We looked for the biaxial strain in the (100) plane at which the minimum direct gap of YSc2GaN4 (I4/mmm) comes to 0.23 eV, give or take 0.01 eV. All runs were done with PBEsol in VASP 6.6.1. Keep in mind that results exist only at -3, -2, -1 and 0 %.

Starting at 0 %, we get 0.42 eV. An extreme setting was tried first. The value there is too high. Only one direction is left open. Setting −1 % is run next. It yields 0.36 eV.

Drawing a straight line through the last two results puts the target near −3.2 %. The nearest setting we can use is −3 %, with a result of 0.23 eV. This lands within the tolerance around the target of 0.23 eV, so no further runs are needed.